Our task is to find the biaxial strain in the (0001) plane that brings the volume per atom of GaS (R-3m) to 21.3 Å³, within 0.1 Å³. Each trial is a calculation with LDA, run in the unnamed plane-wave code. Runs can only be made at -2.4, -1.2, 0, +1.2 and +2.4 %.

The search begins at 0 %, and this run gives 20.6 Å³.

Here the result is too low. Since stretching a crystal usually gives it more volume, we can tell where to look rather than guess. The next run uses +2.4 %, and it yields 21.3 Å³. This is within the tolerance of the target, so the search ends after two runs.